The question is simple: for which biaxial strain in the (001) plane does the volume per atom of Al2GeSe (I-42d) come to 23.7 Å³, within a margin of 0.1 Å³? Calculations with LDA in CP2K 2026.2 supply the answer. The choice is limited, as the calculations can be carried out only at 0, +1, +2 and +3 %.

The first run, at 0 %, gives 23.0 Å³.
So far the value is too low. Since stretching a crystal usually gives it more volume, the next setting to try is +2 %, which gives 23.4 Å³.
On a straight line through the last two points, the target falls at about +3.5 %. The closest setting we can use is +3 %, and it yields 23.7 Å³.
The result is within the tolerance, so the search finishes after three runs.